The task is to find one of 13 crystals that contain antimony whose volume per atom is 14.55 Å³, within 0.50 Å³. The volume per atom is obtained from calculations with PBEsol+D3(BJ) in GPAW 26.7.0, made for a single candidate at a time. The candidates are listed below together with their mean atomic mass, which is known already.

```
candidate,mean atomic mass (u)
Al3Sb2As (P3m1),67
Ga3SbAsP (Pmm2),73
AlGa2SbP4 (P-4m2),52
AlGaSbAs (P3m1),73
AlInSbP (Pmm2),74
GaInSbAs (R3m),95
In3SbAsP (P3m1),95
B2SbAs (P-4m2),55
Ga2InSb3 (P3m1),103
Ga3InSb4 (P3m1),101
Al2SbP (P-4m2),52
NaSbF6 (R-3),32
Ga3BiSbP (P3m1),95
```

Earlier results for crystals that contain antimony show that those with a higher mean atomic mass mostly have a larger volume per atom as well, and this guides the choice among the candidates.

1. For the first candidate, In3SbAsP, the volume per atom is found to be 28.17 Å³.
2. Being too high, this points towards a lower mean atomic mass. The candidate NaSbF6, with a mean atomic mass of 32 u, gives 14.39 Å³.

This is the crystal that was sought, and the search ends here.